Finding the pressure at which SnSeS (P3m1) reaches a wanted band gap

For SnSeS (P3m1), we ask which pressure gives a band gap of 0.36 eV, with a tolerance of 0.01 eV, and answer it with PBE+D3 runs in ABINIT. We used structures previously relaxed at the PBE+D3(BJ) level. Runs can be performed at 0, 1, 2, 3 and 4 GPa, but not at any intermediate setting.

Starting at 3 GPa, we obtain 0.40 eV.

This is too high, and one run does not show which way to go, so we try 4 GPa, which gives 0.33 eV.

The target of 0.36 eV lies between the results for 3 GPa and 4 GPa, which are neighbouring settings, but neither is within the tolerance. The closest is 4 GPa, with 0.33 eV. A straight line between the two results reaches the target at about 3.6 GPa.